We seek, among 11 crystals that contain gallium, a crystal whose band gap equals 1.09 eV to within 0.10 eV, calculating the band gap of each candidate in turn with the unnamed code using r2SCAN+D3(BJ).

The formation energy of each candidate is known from earlier calculations and is listed in the following table.

| candidate | formation energy (eV/atom) |
|---|---|
| Zr3TiAl3Ga (Pm) | −0.492 |
| GaInO3 (R-3) | −1.971 |
| Ga3InTe4 (P3m1) | −0.411 |
| GaIn2AsP2 (Cc) | −0.396 |
| GaInCuO4 (R3m) | −1.570 |
| Ga4SeS3 (Cm) | −0.793 |
| Ga6AsN5 (P31m) | −0.502 |
| AlGaIn2O6 (R3) | −2.235 |
| GaIn3S4 (Pm) | −0.763 |
| Al4Ga2Tl6Se9S3 (Cm) | −0.494 |
| AlGa4P5 (Imm2) | −0.563 |

Earlier results for crystals that contain gallium show that those with a higher formation energy mostly have a smaller band gap, and this trend guided the choice of candidates.

The first candidate is Ga4SeS3, whose band gap comes out as 1.78 eV. Because the last value is too high, GaIn2AsP2 is chosen next for its higher formation energy of −0.396 eV/atom, yielding 1.06 eV. This value matches the target of 1.09 eV within the tolerance, so this crystal is the one sought.